At which pressure does the lattice parameter a of LiAlO2 (R-3m) reach 2.8002 Å, within 0.0008 Å? I ran rigid-ion Morse calculations in LAMMPS to find out. The settings we could run are 0, 1.5, 3 and 4.5 GPa. Nothing in between was computed.

Run 1 at 0 GPa comes out at 2.8062 Å. The value so far is too high. Since pressure usually shortens the lattice parameters, the next run goes to 3 GPa, which gives 2.7953 Å. The last two runs, joined by a straight line, hit the target at roughly 1.7 GPa. 1.5 GPa is the nearest setting I can use, and it gives 2.8007 Å. That is within the tolerance, so the search stops here.